Task: find the share of O replaced by S that gave SnO2 (Pbcn) a lattice parameter a of 4.772 Å, to within 0.060 Å. The calculations were done with PBE in the unnamed plane-wave code. Calculations were limited to the settings 0, 37.5, 50, 87.5 and 100 %.

The search started with a run at 87.5 %, which gave 5.774 Å.
Too high, but one run alone did not reveal which way to move. A run at 37.5 % followed and gave 5.261 Å.
The last step went the right way but not far enough, so the next run was made further on, at 0 %. It gave 4.789 Å.
This was within the tolerance of the target, and the search ended after three runs.